Calculations with r2SCAN in VASP determine the biaxial strain in the (001) plane at which Si3GeC2 (Cc) has a mean nearest-neighbour distance of 2.006 Å, to within 0.003 Å. The available settings are limited to -2.4, -1.2, 0, +1.2 and +2.4 %.

Starting at 0 %, the calculation gives 1.979 Å. The value is too low. Since stretching a crystal usually moves its atoms apart, the next setting is +2.4 %, which gives 2.004 Å. The target is 2.006 Å, and this result is within tolerance. The search ends after two runs.